# Screening mercury-doped crystals for a chosen substitution energy

Of 11 mercury-doped crystals, one was sought with a substitution energy of 1.5 eV, within 0.2 eV. The substitution energy was calculated candidate by candidate, using PBE in Quantum ESPRESSO 7.5.

The table below records the distance to the site's neighbours of the candidates, taken from earlier calculations.

| candidate | crystal structure | defect | mean distance to neighbours (Å) |
|---|---|---|---|
| InAu | P4/mmm | Hg-doped, cell of 32 atoms | 3.135 |
| GaIn2As2P | P3m1 | Hg-doped, cell of 24 atoms | 2.649 |
| TiGaCu6 | P4/mmm | Hg-doped, cell of 32 atoms | 2.702 |
| YAgO2 | P6_3/mmc | Hg-doped, +1.2% biaxial strain in the (0001) plane, cell of 32 atoms | 2.270 |
| LaIn5Ir | P4/mmm | Hg-doped, cell of 28 atoms | 3.343 |
| NaBiO3 | R-3 | Hg-doped, cell of 30 atoms | 2.458 |
| ScInO3 | R32 | Hg-doped, cell of 40 atoms | 2.354 |
| Al4AsP3 | Amm2 | Hg-doped, cell of 32 atoms | 2.576 |
| CuAgBr2 | R3m | Hg-doped, cell of 28 atoms | 2.892 |
| Al5Ga2InN8 | P-42m | Hg-doped, cell of 32 atoms | 2.216 |
| AlIn3O6 | R3 | Hg-doped, cell of 40 atoms | 2.355 |

The next candidate was chosen using earlier results for mercury-doped crystals, in which a larger distance to the site's neighbours mostly came with a lower substitution energy.

First candidate: Hg-doped NaBiO3. Its substitution energy came out as 2.7 eV. To bring the value down toward the target, a larger distance to the site's neighbours was tried: Hg-doped TiGaCu6, at 2.702 Å, which gave 0.9 eV. A linear estimate gave a distance to the site's neighbours of about 2.621 Å for the target. Among the remaining crystals, Hg-doped GaIn2As2P (2.649 Å) came nearest. It gave 1.4 eV. The value fell within the tolerance, so the search ended with this crystal.